Target: a Fermi velocity of 8.411 ×10⁵ m/s for W (bcc), within 0.020 ×10⁵ m/s, to be reached by adjusting the biaxial strain in the (001) plane. Runs use LDA in Elk. Geometries come from an earlier relaxation with PBEsol. The settings open to us are limited to -3, -2, -1 and 0 %.

First run at 0 % gives 8.276 ×10⁵ m/s.

The first run used an extreme setting and gave a value that is too low, so only settings on one side remain. Next is -1 %, which gives 8.400 ×10⁵ m/s. The search ends with this run, as the result lies within the tolerance.